### Finding the biaxial strain in the (0001) plane that gives MgZn2SeS2 (P3m1) a chosen strain normal to the plane

The strain normal to the plane of MgZn2SeS2 (P3m1) depends on the biaxial strain in the (0001) plane. We look for the biaxial strain in the (0001) plane that gives 0.67 %, within 0.06 %. For this we run PET-OMat-S calculations in UPET 0.3.1. The calculations can be done only at -1, -0.5, +0.5 and +1 %.

The first run is at −0.5 %. It gives 0.32 %. The result so far is too low. We know that a crystal that is stretched in a plane usually gets thinner across it. So the next run uses −1 %. It gives 0.64 %. The value lies within the tolerance. We stop after two runs.